**Pressure and the lattice parameter b of AlGa2BAs4 (Pm)**

The pressure is sought at which the lattice parameter b of AlGa2BAs4 (Pm) comes to 3.85 Å, within 0.01 Å. The lattice parameter b is calculated with PBE in GPAW. Runs can be made only at 0, 1.5, 3 and 6 GPa.

First result, at 6 GPa, is 3.78 Å. Result so far: too low. Known relation: pressure usually shortens the lattice parameters. Next setting accordingly: 1.5 GPa. Value: 3.85 Å. This is close enough to the target, and the search ends here after two runs.